## Screening films with (010) faces for a target ionisation energy

One candidate at a time, the ionisation energy is calculated with PBE in Quantum ESPRESSO until one of 12 films with (010) faces gives 6.719 eV within 0.100 eV. The structures used here were first relaxed with PBEsol. Earlier calculations give the following band gap for the candidates.

```
candidate      crystal structure                    film  band gap (eV)
Ba2CuO3(010)                Immm                   8.2 Å          0.729
LiC(010)                    Immm                  12.0 Å          2.711
GaIn2As3(010)                 Cc                  19.0 Å          0.494
ZrHfS4(010)               P2_1/c                  12.5 Å          0.995
RuAs2(010)                  Pnnm                  12.3 Å          0.293
YSc2N3(010)                 Immm                   6.9 Å          0.171
Cd2BiAs(010)                   –  8 Å, Bi at the surface          0.288
RuP2(010)                   Pnnm                  11.7 Å          0.463
Al2InP3(010)                Imm2                  11.9 Å          1.112
SnS(010)                    Pnma                   8.1 Å          1.116
MgCd3O4(010)                Amm2                  13.0 Å          0.557
Mg2SnO4(010)                Pbam                  14.7 Å          3.077
```

For films with (010) faces, band gap and ionisation energy have mostly risen together in earlier results: a larger band gap, a higher ionisation energy. Candidates are picked accordingly.

For GaIn2As3(010), calculated first, the result is 4.831 eV. Since the value is below the target, LiC(010) follows, with its larger band gap of 2.711 eV. It gives 6.214 eV. A larger band gap should raise the result. Candidate Mg2SnO4(010) (3.077 eV) gives 6.705 eV. The target was 6.719 eV, and this crystal meets it. Search stopped after three runs.